The aim was to find which of 14 films with (11-20) faces has a surface energy of 2.4 J/m², within 0.1 J/m². Candidates were calculated one after another using PBEsol in VASP 6.6.1.

For each candidate, the mean nearest-neighbour distance has been calculated previously. The values are collected below.

```
candidate,crystal structure,film,mean nearest-neighbour distance (Å)
NiCuTeSe(11-20),R3m,3.7 Å,2.345
ZrHfSe4(11-20),R-3m,9.9 Å,2.615
Ge2TeSe(11-20),R3m,4.0 Å,2.640
Zn4CdTe2Se3(11-20),R3m,6.2 Å,2.479
AlN(11-20),wurtzite,9.4 Å,1.844
AlInAs2(11-20),P3m1,4.1 Å,2.457
AlBSb2(11-20),R3m,6.0 Å,2.247
Mg2ZnS3(11-20),P-3m1,3.6 Å,2.308
CaSb2O6(11-20),P-31m,10.5 Å,2.003
CrAgTeSe(11-20),R3m,6.5 Å,2.440
MgZnSe2(11-20),R3m,6.1 Å,2.432
Al3GaSb4(11-20),R3m,10.9 Å,2.651
NiPd2IrSi2(11-20),P3m1,4.0 Å,2.320
ZnGeAsP(11-20),R3m,5.9 Å,2.315
```

Earlier results for films with (11-20) faces show that those with a larger mean nearest-neighbour distance mostly have a lower surface energy. This trend guides the choice of candidates.

1. The first candidate was NiCuTeSe(11-20), with a surface energy of 0.4 J/m².
2. With the result below the target, we turned to AlN(11-20), whose mean nearest-neighbour distance of 1.844 Å is smaller. It yielded 2.4 J/m².

It is therefore the crystal that was looked for. The search required two runs.